For Ca2SiCO6 (R32), the biaxial strain in the (0001) plane is sought at which the volume per atom equals 13.44 Å³ within 0.02 Å³. The search uses PBE as implemented in VASP 6.6.1. Calculations can be run only at the following settings: -1.2, 0, +1.2 and +2.4 %.

The first run, at +2.4 %, gives 13.87 Å³. The value so far is too high. Since stretching a crystal usually gives it more volume, the next setting lies on the side this indicates, and 0 % gives 13.58 Å³. On a linear estimate from the two most recent runs, the target lies near -1.2 %. A run at -1.2 %, the nearest available setting, gives 13.44 Å³. This is within tolerance of the target, so the search ends here.